We look for the biaxial strain in the (100) plane at which ThRh2Si2 (I4/mmm) has a maximum zone-centre phonon frequency without LO shift of 421 cm⁻¹, within 3 cm⁻¹, using r2SCAN calculations in the unnamed code. Calculations are available only at the following settings: -1.2, 0, +1.2 and +2.4 %.

We start at 0 % and obtain 398 cm⁻¹. The value is below the target, but the direction is not yet known, so we try +2.4 %. This gives 357 cm⁻¹. A straight line through the last two runs reaches the target at about −1.3 %. The nearest available setting is −1.2 %, which gives 421 cm⁻¹. That falls within the tolerance, which ends the search. It took three runs in total.

The table below lists every run described above, in the order in which it was made.

```
strain (%)	max. phonon at Γ, no LO shift (cm⁻¹)
0	398
2.4	357
-1.2	421
```